The aim is to find, among 10 crystals that contain copper, a crystal whose density of states near the Fermi level comes to 0.32 states/eV per atom within 0.02 states/eV per atom. The density of states near the Fermi level of one candidate at a time is calculated with PBE+D3 in CP2K 2026.2. For each candidate, the volume per atom is already available from earlier calculations and is collected in the table that follows.

```
candidate	structure	volume per atom (Å³)
Cu3AsP2Cl2	Fmm2	20.1
Cu2IN	C2	20.1
KInCu2O4	Amm2	13.4
Cd2CuSnO4	P4mm	14.8
ZnCuSn2O4	I4mm	16.5
RbInCu2O4	Amm2	14.5
Cu3BiP	P-6m2	19.9
NaInCu2O4	Amm2	12.1
CuSn3O4	Pmm2	17.7
CuAg5Sn2	Pm	18.1
```

In earlier results for crystals that contain copper, a higher density of states near the Fermi level mostly appears together with a larger volume per atom, and the search used this relation to decide which candidates to calculate.

Calculating Cu2IN first yields a density of states near the Fermi level of 0.72 states/eV per atom.

Since the value lies above the target, the search moves to a smaller volume per atom and takes KInCu2O4 (13.4 Å³), which yields 0.32 states/eV per atom.

With this the search ended, since this crystal meets the target of 0.32 states/eV per atom, after two runs in total.